The task is to find the strain along [010] under uniaxial stress at which W4Mo3 (Fmm2) has a transverse strain of 0.575 %, within 0.050 %. Calculations with PET-MAD-S 1.6, run in UPET 0.3.1, provide the answer. The available runs cover -2, -1, +1 and +2 % and nothing in between.

The search opens at +1 %, where the result is -0.267 %.

The value so far is too low. Since a crystal that is stretched in one direction usually shrinks across it, the next setting to try is -2 %, which gives 0.564 %.

The value meets the target of 0.575 % within the tolerance. The search is complete after two runs.